Using r2SCAN in VASP, the biaxial strain in the (001) plane is varied until the strain normal to the plane of Ta6SiGe (Pm-3) lies within 0.200 % of 1.293 %. Runs are possible at -2, -1, +1 and +2 % only, so the answer has to be one of these settings.

A first run is made at −2 % and gives 1.644 %.

So far the result is too high, and because a crystal that is stretched in a plane usually gets thinner across it, the search moves to +1 %. There the calculation gives −0.757 %.

With the target bracketed by the runs at −2 % and +1 %, a setting in between, −1 %, comes next and yields 0.847 %.

Since the target of 1.293 % falls between the results for −2 % and −1 %, and no setting lies between these two, no run can meet the tolerance. Setting −2 % gives the closest value, 1.644 %. Interpolating linearly, the target would be reached at about −1.6 %.